Search over pressure for a chosen change in volume per atom of GaB3N4 (Imm2)

Target: a change in volume per atom of −5.1 % for GaB3N4 (Imm2), within 0.4 %. Setting varied: pressure. Each run is calculated with r2SCAN+D4 in VASP 6.6.1. The workflow accepts 2, 4, 6 and 8 GPa as settings and no others.

The search starts at 8 GPa, where the result is −13.0 %. With the first run at an end of the range and its value too low, only one direction is left to explore. The workflow continues with 4 GPa: −8.2 %. The last two runs define a straight line that meets the target at about 1.4 GPa. The nearest possible setting, 2 GPa, yields −5.0 %. The result matches the target −5.1 % within the tolerance, so no further runs are needed.